Control of volume per atom in InAs (zinc blende) by strain along [001] under uniaxial stress

For InAs (zinc blende), the strain along [001] under uniaxial stress is sought at which the volume per atom equals 28.287 Å³ to within 0.020 Å³. Each run uses PBEsol in the unnamed plane-wave code. Calculations are available only at -2, -1, 0, +1 and +2 %.

At 0 %, the first run yields 28.199 Å³. It is known that stretching a crystal usually gives it more volume. With the value so far too low, the search moves to +2 %, which yields 28.358 Å³.

A straight line through the last two runs reaches the target at about +1.1 %. The nearest available setting is +1 %, which gives 28.275 Å³. This meets the target of 28.287 Å³ within the tolerance, and no further runs are needed.